Which of 11 crystals that contain sulfur has a refractive index at 193 nm of 2.14, within 0.04? To find out, we calculate the refractive index at 193 nm with r2SCAN+rVV10 in VASP 6.6.1 for one candidate after another.

Earlier calculations give the band gap for every candidate, as shown in the following table.

```
candidate         band gap (eV)
PdGeS3 (C2/m)               1.3
Ga2TeS2 (I4_1md)            2.4
HgS (rock salt)             0.0
Cd3HgS4 (Pm-3m)             0.0
CdHgS2 (P4/mmm)             0.0
SnS2 (P6_3mc)               1.6
AlGaTeS2 (Imm2)             2.3
CdS (rock salt)             0.7
CaAg2S2 (P-3m1)             1.2
TiSn3Se7S (Pm)              0.0
CdHg3S4 (Pm-3m)             0.0
```

Earlier results for crystals that contain sulfur show that those with a larger band gap mostly have a higher refractive index at 193 nm. This guides the choice of the next candidate.

The first candidate is Cd3HgS4, whose refractive index at 193 nm comes out at 1.49. Too low. Moving to a larger band gap, the search takes PdGeS3, at 1.3 eV, which returns 2.21. A straight line through the last two results puts the target at a band gap of about 1.2 eV. Of the remaining candidates, CaAg2S2 comes nearest (1.2 eV), and it gives 2.13. This is the crystal we were looking for, and the search ends here.